**Biaxial strain in the (001) plane as a control on the minimum direct gap of Al2InAsP2 (I-4m2)**

Using PBEsol+D3 in SIESTA, the biaxial strain in the (001) plane is varied until the minimum direct gap of Al2InAsP2 (I-4m2) lies within 0.01 eV of 1.78 eV. Runs are possible at -3, -1.5, 0, +1.5 and +3 % only, so the answer has to be one of these settings.

The first run, at 0 %, gives 1.71 eV. This is too low, and one run does not show which way to go, so a second run is made at −1.5 %. It gives 1.75 eV.

Drawing a straight line through the last two results puts the target at about −2.6 %. Of the available settings, −3 % is nearest, and it gives 1.78 eV. With this value inside the tolerance, the search stops after three runs.

The table that follows gives every run in the sequence in which it was carried out.

| strain (%) | minimum direct gap (eV) |
|---|---|
| 0 | 1.71 |
| −1.5 | 1.75 |
| −3 | 1.78 |